Our task concerns GeAsSe (single layer). We look for the biaxial strain in its plane at which its maximum zone-centre phonon frequency without LO shift is 316.94 cm⁻¹, within 0.60 cm⁻¹. The calculations use PBEsol and run in GPAW. Keep in mind that only a few settings are available. They are 0, +1, +2 and +3 %.

At 0 %, the first calculation yields 324.73 cm⁻¹. The first run sat at one end of the range of settings, and its result came out too high. That leaves settings on one side only. The next run, at +1 %, gives 320.63 cm⁻¹. The last two runs define a straight line. That line hits the target near +1.9 %. We run at +2 %, the nearest setting, and obtain 316.57 cm⁻¹. This result is within the tolerance. No more runs are needed.